Question: at which strain along [010] under uniaxial stress does the uniaxial stress of ZrHfO4 (Pc) reach 6.577 GPa, within 0.600 GPa? Answered by calculations with AM05 in VASP. Restriction: the setting is limited to -2, -1, +1 and +2 %.

The first run is at -1 % and gives -3.042 GPa. The value so far is too low. Since more stretching needs more tensile stress, the next setting is +1 %, on the side this indicates. It gives 3.247 GPa. By a straight line through the last two points, the target lies at about +2.1 %. Next run at +2 %, the nearest possible setting, gives 6.517 GPa. This is close enough to the target, and the search ends here after three runs.

Table of runs, in the order performed:

| strain (%) | uniaxial stress (GPa) |
|---|---|
| -1 | -3.042 |
| 1 | 3.247 |
| 2 | 6.517 |